Among 11 films that contain iodine, which one has an electron affinity of 1.73 eV to within 0.09 eV? We calculate the electron affinity with PBEsol in Quantum ESPRESSO 7.5, taking one candidate at a time.

As a starting point, earlier calculations supply the band gap of each candidate, summarised below.

```
candidate      crystal structure                     film  band gap (eV)
Rb3I2Br(110)              P4/mmm                    6.0 Å            3.4
KNaI2(11-20)                R-3m                    7.1 Å            3.2
PbI2(001)                 rutile                    9.5 Å            2.1
TlI(110)                       –  15 Å, Tl at the surface            1.5
Cs2ZrI6(111)               Fm-3m                    6.7 Å            1.9
CaICl(111)                     –    8 Å, I at the surface            4.2
Hg2AsI(11-20)                R3m                    4.5 Å            2.0
Cs2IF(100)                P4/mbm                    8.7 Å            2.7
Cs5I2Cl3(110)                  –   14 Å, I at the surface            3.3
Cs2SnI6(111)               Fm-3m                    6.7 Å            0.6
CsBaI3(010)                 Pnma                   10.5 Å            3.6
```

To guide the choice, we rely on earlier results for films that contain iodine: in these, a larger band gap is mostly found together with a smaller electron affinity.

Our first calculation is for KNaI2(11-20), and the result is 2.06 eV. To bring the value down, the next candidate is Rb3I2Br(110), with a larger band gap, namely 3.4 eV. Its result is 1.72 eV. With this value inside the tolerance, the search is complete after two runs, and this crystal is the one sought.